Target minimum direct gap: 2.4 eV, within 0.1 eV. Candidates: 8 crystals that contain indium. Calculated one by one, rMGGAC, VASP. Structures were relaxed beforehand with a different method, r2SCAN.

Mean atomic mass is already known for every candidate. Listed below.

| candidate | mean atomic mass (u) |
|---|---|
| AlIn2Sb3 (P3m1) | 103.7 |
| InP (P4_2/mnm) | 72.9 |
| AlIn2As3 (P3m1) | 80.2 |
| AlIn2P3 (P3m1) | 58.3 |
| InP (zinc blende) | 72.9 |
| InAuS2 (R-3m) | 94.0 |
| In4SbAsP2 (I-42m) | 89.7 |
| In2S3 (P-3m1) | 65.2 |

Earlier results on crystals that contain indium: as the mean atomic mass rises, the minimum direct gap mostly falls. A higher mean atomic mass usually means a smaller minimum direct gap. This guides which candidate to try.

1. In4SbAsP2 first. Result: 1.2 eV.
2. This is below the target, so a crystal with a lower mean atomic mass is next: AlIn2P3, with 58.3 u. It gives 2.5 eV.

The crystal we looked for is found. The search ends.